Among 16 crystals that contain beryllium, one with a band gap of 1.67 eV is sought, within 0.20 eV. The candidates are calculated one by one with PBEsol in Quantum ESPRESSO.

Each candidate has a known mean atomic mass. These values are listed here.

| candidate | mean atomic mass (u) |
|---|---|
| ZnBeTeS (Cm) | 58.51 |
| Be4SO3 (Imma) | 14.51 |
| NaBeAs (P6_3/mmc) | 35.64 |
| BeHgS2 (P3m1) | 68.43 |
| Mg2BeB2O6 (Pnn2) | 15.93 |
| LaYBe3As4 (P-6m2) | 61.62 |
| BeAlNi2 (Heusler) | 38.35 |
| Mg3Be (P6_3/mmc) | 20.48 |
| Mg3BeO4 (P3m1) | 18.24 |
| Li2BeSiO4 (C222_1) | 14.37 |
| ZnBe3Te4 (R3m) | 75.35 |
| ZnBe2H6 (C222) | 9.94 |
| RbNaBeF4 (P6_3) | 27.64 |
| Be2SeSO2 (R3m) | 26.84 |
| BeS (wurtzite) | 20.54 |
| ZnBe3Se4 (P3m1) | 51.04 |

Among crystals that contain beryllium, a higher mean atomic mass usually goes with a smaller band gap. The search uses this to pick the next candidate. First, Mg2BeB2O6 is calculated. It gives 5.74 eV. The result is above the target. The next candidate should have a higher mean atomic mass. That is ZnBe3Se4, at 51.04 u, which gives 2.44 eV. A straight line through the last two results puts the target at a mean atomic mass of about 59.23 u. Of the crystals left, ZnBeTeS comes nearest, with 58.51 u. It gives 1.60 eV. The search is complete after three runs. This crystal meets the target.